Looking through crystals of space group P3m1 for a target mean nearest-neighbour distance

I looked for a crystal with a mean nearest-neighbour distance of 2.3149 Å, within 0.0200 Å, among 10 crystals of space group P3m1, working through them one at a time with r2SCAN+D3(BJ) in the unnamed plane-wave code.

The mean atomic mass was known beforehand for all candidates, and I have listed it in the table below.

```json
[
  {"candidate": "GeSeS", "mean atomic mass (u)": 61},
  {"candidate": "Sc3B5N8", "mean atomic mass (u)": 19},
  {"candidate": "AlGa2BAs4", "mean atomic mass (u)": 60},
  {"candidate": "Al4PN3", "mean atomic mass (u)": 23},
  {"candidate": "TiPtSe3S", "mean atomic mass (u)": 85},
  {"candidate": "Zn3Te2Se", "mean atomic mass (u)": 88},
  {"candidate": "SiSeS", "mean atomic mass (u)": 46},
  {"candidate": "PdSeS", "mean atomic mass (u)": 72},
  {"candidate": "SnSeS", "mean atomic mass (u)": 77},
  {"candidate": "PtSnS4", "mean atomic mass (u)": 74}
]
```

For crystals of space group P3m1, earlier results show the mean atomic mass and mean nearest-neighbour distance mostly rise together: where the mean atomic mass is higher, the mean nearest-neighbour distance is mostly larger as well. That guided the choice. The first candidate was PdSeS, with a mean nearest-neighbour distance of 2.4486 Å. Being too high, the result pointed to a crystal with a lower mean atomic mass. That was AlGa2BAs4, at 60 u, with a result of 2.3031 Å. That makes this crystal the one being looked for, and the search stops here.